**Search over pressure for a wanted mean nearest-neighbour distance of NaAu2 (cubic Laves)**

For NaAu2 (cubic Laves), the pressure was sought at which the mean nearest-neighbour distance equalled 2.87 Å to within 0.01 Å. The runs used PBEsol in Quantum ESPRESSO 7.5. The set of settings at which runs could be made was restricted to 0, 2.5, 5, 7.5 and 10 GPa.

At 0 GPa, the first run gave 2.92 Å. The current value was too high, and pressure usually brings the atoms closer together. Accordingly, 2.5 GPa was chosen as the next setting. Its run gave 2.89 Å. The last two runs, joined by a straight line, pointed to about 4.2 GPa. At 5 GPa, the closest available setting, the result was 2.87 Å. With the result within the tolerance around the target of 2.87 Å, the search was complete after three runs.

The table below lists every run described above, in the order in which it was carried out.

| pressure (GPa) | mean nearest-neighbour distance (Å) |
|---|---|
| 0 | 2.92 |
| 2.5 | 2.89 |
| 5 | 2.87 |